Target: a strain normal to the plane of -0.329 % for Zr3HfO8 (Amm2), to within 0.080 %. Variable: biaxial strain in the (010) plane. Calculations: r2SCAN, VASP. Calculations are available only at -1, -0.5, +0.5 and +1 %.

Run 1: +1 %, result -0.762 %.

The result is too low. The next setting, +0.5 %, was taken on the side indicated by the fact that a crystal that is stretched in a plane usually gets thinner across it. It gave -0.380 %. The deviation from the target -0.329 % is within the tolerance, so the search stops here.